**Search over share of Li replaced by Na for the lattice parameter a of LiGaSeS (P3m1)**

This search looks for the share of Li replaced by Na at which the lattice parameter a of LiGaSeS (P3m1) comes to 3.714 Å, to within 0.003 Å. MACE-MPA-0 calculations, run in MACE. We can compute at 0, 33.3, 66.7 and 100 %, and at no setting in between.

Starting at 0 %: 3.647 Å. Starting at an end of the range gave a value that was too low. That leaves settings on one side only. The next run uses 33.3 % and gives 3.674 Å. Still short of the target. Further on, at 66.7 %: 3.697 Å. Straight-line estimate: 91 %. Next run at 100 %, the nearest available, returns 3.715 Å. That meets the target of 3.714 Å within tolerance. Search closed after four runs.